To find which of 12 crystals of three elements reaches a density of 5.107 g/cm³ within 0.200 g/cm³, the density is calculated for one candidate after another with PET-OMat-S+D3(BJ) in UPET. The mean atomic mass of each candidate is already known and is listed below.

```
candidate  structure  mean atomic mass (u)
Na5PH2        P4/mmm                 18.49
HgSnSe2           Cm                119.31
ZrHfS4           P-1                 66.33
WMo2Se6           Cm                 94.40
LiAuTe4         P2/c                119.05
MoTeS             Cm                 85.20
ScInN2         P-4m2                 46.95
ZrSnSe4         P3m1                 87.64
KHgSb       P6_3/mmc                120.48
LiAlCl4        P-4m2                 29.29
MnHgTe2           Cm                127.68
Ba4CaO5       I4/mmm                 66.94
```

Earlier results for crystals of three elements show that those with a higher mean atomic mass mostly have a higher density. This guides the choice.

The first candidate is WMo2Se6, with a calculated density of 7.922 g/cm³.

The value is above the target, so ScInN2 comes next. Its mean atomic mass, 46.95 u, is lower, and its result is 5.188 g/cm³.

This is the crystal that was looked for, after two runs.